## Finding the strain along [001] under uniaxial stress at which BaSrTi2O6 (P4/mmm) reaches a target transverse strain

Here the strain along [001] under uniaxial stress is varied until the transverse strain of BaSrTi2O6 (P4/mmm) comes to -0.730 %, allowing 0.070 % either way. Each run is a PBEsol calculation in VASP. Runs can be set up at -3, -1.5, +1.5 and +3 %, but not at any setting other than these.

The first calculation is at -1.5 % and yields 0.380 %. Here it helps to recall that a crystal that is stretched in one direction usually shrinks across it. The value is currently too high, so the next run uses +1.5 % and gives -0.353 %.

Drawing a straight line through the last two points puts the target near +3.0 %. I used +3 %, the closest available setting, and got -0.685 %. That counts as a match for the target, and the search is finished after three runs.

Below is a summary of the runs discussed so far, listed in the order they were done.

```
strain (%)  transverse strain (%)
-1.5                        0.380
1.5                        -0.353
3                          -0.685
```